# Finding the strain along [100] under uniaxial stress that gives PdGe (Pnma) a target mean nearest-neighbour distance

Which strain along [100] under uniaxial stress brings the mean nearest-neighbour distance of PdGe (Pnma) to 2.5227 Å, within 0.0005 Å? The answer is sought with PBE in GPAW 26.7.0. Calculations are available only at the following settings: -1, -0.5, 0, +0.5 and +1 %.

At 0 %, the result is 2.5172 Å. The value so far is too low. Since stretching a crystal usually moves its atoms apart, the next run moves to +0.5 %, which gives 2.5199 Å. The last two runs, joined by a straight line, point to about +1.02 %. The run at +1 %, the nearest setting, gives 2.5227 Å. The search is complete, since the result now meets the target of 2.5227 Å within the tolerance. It used three runs.